This section identifies which of 16 crystals of space group C2/m has a bulk modulus of 165.71 GPa, within 9.00 GPa. The bulk modulus is calculated for one candidate at a time with PET-OMAD-S in UPET 0.3.1. Each candidate's mean nearest-neighbour distance has been determined in earlier calculations. The values are as follows.

| candidate | mean nearest-neighbour distance (Å) |
|---|---|
| Mg6SbAsP2 | 2.61 |
| W3Mo2Si10 | 2.59 |
| MgGeC2N4 | 1.49 |
| Hf3Ti2MoN6 | 2.15 |
| ZrBe | 2.48 |
| Na2LiCo3O6 | 1.99 |
| Na2Ag4S3 | 2.56 |
| Ti4NbN5 | 2.10 |
| NbP2 | 2.45 |
| Ca6AsP2I3 | 2.95 |
| Y6AlGaN8 | 2.31 |
| Sc5In2N7 | 2.23 |
| Zr2Hf3N5 | 2.24 |
| InSb | 3.25 |
| Ba3SrLi4P4 | 2.79 |
| Y2Sc2GaN5 | 2.19 |

Earlier calculations on crystals of space group C2/m indicate that mean nearest-neighbour distance and bulk modulus mostly move in opposite directions: a larger mean nearest-neighbour distance usually accompanies a lower bulk modulus. The candidates are chosen accordingly.

The search begins with ZrBe, whose bulk modulus comes out as 96.69 GPa. As the result falls short of the target, the next candidate has a smaller mean nearest-neighbour distance. This is Hf3Ti2MoN6, at 2.15 Å, which gives 272.29 GPa. By a linear estimate, the target corresponds to a mean nearest-neighbour distance of about 2.35 Å. Y6AlGaN8, whose mean nearest-neighbour distance of 2.31 Å is nearest among the remaining candidates, yields 173.30 GPa. The result matches the target of 165.71 GPa within the tolerance, so this is the crystal that was looked for.